### Searching crystals of space group Cm that contain sulfur for a target minimum direct gap

Here the aim was a minimum direct gap of 1.4 eV, within 0.1 eV, among 8 crystals of space group Cm that contain sulfur. Each candidate was calculated in turn at the PBE level in VASP 6.6.1. Each structure had been relaxed with PBEsol before the present calculations. Known values of the mean atomic mass for all candidates are given in the following table.

\begin{tabular}{lr}
\hline
candidate & mean atomic mass (u) \\
\hline
Mg5Se2S3 & 37.6 \\
Zn3Cd3SeS5 & 64.4 \\
Ge3SnS4 & 58.1 \\
Ge3Sn3Te3SeS2 & 91.7 \\
Zn5Se2S3 & 58.1 \\
Ge5Te4S & 90.6 \\
ZnCd4SeS4 & 72.2 \\
Ag2P2Te3S3 & 75.7 \\
\hline
\end{tabular}

Earlier results for crystals of space group Cm that contain sulfur show that those with a higher mean atomic mass mostly have a smaller minimum direct gap, and this trend guided the choice of candidates.

Starting with ZnCd4SeS4, we obtain a minimum direct gap of 1.1 eV. Being too low, the value calls for a lower mean atomic mass. For Zn3Cd3SeS5, with 64.4 u, the result is 1.4 eV. With this result within the tolerance, the crystal meets the target of 1.4 eV, and no further candidates were examined.